# Choice of biaxial strain in the (001) plane for a target mean nearest-neighbour distance in Sr2P2CCl2 (C2/m)

This entry determines, by PBE calculations in VASP 6.6.1, the biaxial strain in the (001) plane at which Sr2P2CCl2 (C2/m) attains a mean nearest-neighbour distance of 2.3908 Å within 0.0002 Å. I can only run calculations at the following settings: -3, -2, -1 and 0 %.

I start at 0 % and obtain 2.3791 Å.

The first run used a setting at one end of the available range, and its result was too low. Only the settings on one side of it are left, so I run -1 % next. It gives 2.3843 Å.

A linear estimate from the last two runs puts the target near -2.3 %. I run at -2 %, the closest available setting, and get 2.3907 Å.

This is within the tolerance, so I stop here.